At which share of Hf replaced by Zr does the density of HfInN2 (P4/nmm) reach 10.24 g/cm³, within 0.20 g/cm³? This is answered by calculations with PET-MAD-S 1.6 in UPET. The possible settings for a run are limited to 0, 25, 50, 75 and 100 %, so the answer has to be found among these values.

A first calculation at 0 % returns 10.88 g/cm³. The value obtained at the extreme setting used first is too high. This leaves only the settings on one side to be examined, beginning with 50 %, for which the calculation gives 9.33 g/cm³. A straight line through the last two runs reaches the target at about 21 %. The nearest available setting is 25 %, which gives 10.10 g/cm³. That is within the tolerance, and no further run is needed.

To close the protocol, the runs are listed below in the same order in which they were made.

| share replaced (%) | density (g/cm³) |
|---|---|
| 0 | 10.88 |
| 50 | 9.33 |
| 25 | 10.10 |